In this part I wanted to find out at which pressure the volume per atom of PbSe (rock salt) reaches 26.82 Å³, within 0.10 Å³. To answer this I ran calculations with PBEsol in CP2K 2026.2. Only 0, 2, 4 and 6 GPa could be used as settings in my runs.

The first calculation was at 0 GPa, and the result was 29.55 Å³.
The value so far was too high. Since pressure lowers the volume per atom, I moved to 2 GPa, which gave 28.46 Å³.
Since the change was in the right direction but too small, I continued to 4 GPa and got 27.57 Å³.
From a linear estimate based on the last two runs, the target should be at about 5.7 GPa. I ran the closest available setting, 6 GPa, and got 26.82 Å³.
The result is within the tolerance, which ended the search after four runs.